A minimum direct gap of 0.53 eV, within 0.02 eV, is the target of this search among 10 crystals of space group R3m. For each candidate, the minimum direct gap is obtained from a separate r2SCAN+D4 calculation in VASP. The geometries are those obtained from an earlier relaxation with r2SCAN+D3(BJ). For all candidates, the mean atomic mass is available in advance, as listed below.

| candidate | mean atomic mass (u) |
|---|---|
| BiSbTeSe2 | 123.26 |
| BiSbTe3 | 142.71 |
| Sb2Te2Se | 115.54 |
| Sb2TeSeS | 96.43 |
| Bi4Te3Se3 | 145.56 |
| InSbSe3 | 94.70 |
| GaSe | 74.35 |
| Ga2TeSe | 86.50 |
| Bi4Te3S3 | 131.49 |
| Bi4Te3O3 | 126.67 |

The choice of candidates is guided by earlier results for crystals of space group R3m, in which a higher mean atomic mass mostly goes with a smaller minimum direct gap.

For Bi4Te3Se3, the first candidate, the calculated minimum direct gap is 0.46 eV.

The last result falls short of the target. A candidate with a lower mean atomic mass is therefore calculated: Bi4Te3S3 (131.49 u), which yields 0.55 eV.

The search ends here, since this crystal reaches the target of 0.53 eV within the tolerance after two runs.